**Screening crystals of space group P-4m2 for a target value of effective hole mass**

This section follows a search among 10 crystals of space group P-4m2 for an effective hole mass of 0.818 mₑ, within 0.030 mₑ, in which the candidates are calculated one at a time with PBE+D3 in CP2K 2026.2.

Previous calculations have already established the band gap of the candidates, and these values are listed here.

| candidate | band gap (eV) |
|---|---|
| Ca4Te3Se | 2.35 |
| CdHgBr4 | 1.74 |
| GaAlAs2 | 0.94 |
| AlGa2InP4 | 1.35 |
| Zn4Te3Se | 1.03 |
| Al2SbP | 0.62 |
| CdZnS2 | 1.40 |
| GaAlP2 | 1.64 |
| Ga2AsP | 0.85 |
| GaAlSb2 | 0.41 |

Among crystals of space group P-4m2, a larger band gap has mostly gone together with a larger effective hole mass in earlier results. The search makes use of this tendency.

We begin with Ca4Te3Se, for which the calculation gives 1.110 mₑ. Being too high, this points towards a smaller band gap. The candidate CdHgBr4, with a band gap of 1.74 eV, gives 0.832 mₑ. With this value inside the tolerance, the crystal in question has been found.